At which biaxial strain in the (0001) plane does the density of ZnO (wurtzite) come to 5.783 g/cm³, within 0.007 g/cm³? We find out with PBEsol in the unnamed code. Only a fixed set of settings is available: -2.4, -1.6, -0.8 and 0 %.

The first run, at 0 %, gives 5.737 g/cm³. Physics points the way here: stretching a crystal usually lowers its density. With the value too low, we pick -1.6 %. The result is 5.832 g/cm³. A straight line through the last two runs reaches the target at about -0.77 %. The nearest available setting is -0.8 %. It gives 5.783 g/cm³. That is close enough to 5.783 g/cm³, and we stop here after three runs.